We wish to determine the biaxial strain in the (001) plane that brings the in-plane stress of AgMo (Cmmm) to 5.1 GPa, to within 0.6 GPa. The calculations are made in VASP with PBEsol. In the present case, a calculation can be run at -1.6, -0.8, +0.8 and +1.6 % only.

Our starting point is +0.8 %, which gives 2.9 GPa. Our result is too low, and we use what is known to decide the next step. As more stretching needs more tensile stress, the appropriate setting is +1.6 %. With it we obtain 5.4 GPa. This lies within the tolerance, and we stop the search at this point. An interpolation between the runs suggests that the value of exactly 5.1 GPa corresponds to roughly +1.504 %.